Searching crystals of three elements for a target density

Our task is to find, among 12 crystals of three elements, a crystal with a density of 14.6 g/cm³, within 0.3 g/cm³. Each candidate is calculated in turn with PET-MAD-S 1.6, using UPET. The table below lists the mean atomic mass of every candidate, which is known in advance.

| candidate | structure | mean atomic mass (u) |
|---|---|---|
| HfSi4C5 | Cm | 35 |
| PtRhRu2 | P4mm | 125 |
| Cu6SeC | P-6m2 | 59 |
| Ga2InP3 | Imm2 | 58 |
| HfNiSn | half-Heusler | 119 |
| Zn2AsI | P3m1 | 83 |
| NaLiGe2 | Imm2 | 44 |
| Sc2AlN3 | I4/mmm | 26 |
| CuAsN2 | C2 | 42 |
| GaIn3As4 | P-43m | 89 |
| ZrNbO4 | P-4m2 | 41 |
| TaVRu2 | P4/mmm | 109 |

Our choice is guided by earlier results for crystals of three elements, in which a higher mean atomic mass mostly went along with a higher density.

1. We start with HfSi4C5, whose density comes out as 5.2 g/cm³.
2. To raise the result, a candidate with a higher mean atomic mass is selected: HfNiSn (119 u), giving 10.6 g/cm³.
3. As the last result is too low, we pick PtRhRu2, whose mean atomic mass of 125 u is higher, and find 14.8 g/cm³.

This crystal thus meets the target of 14.6 g/cm³ within the tolerance, and the search is complete after three runs.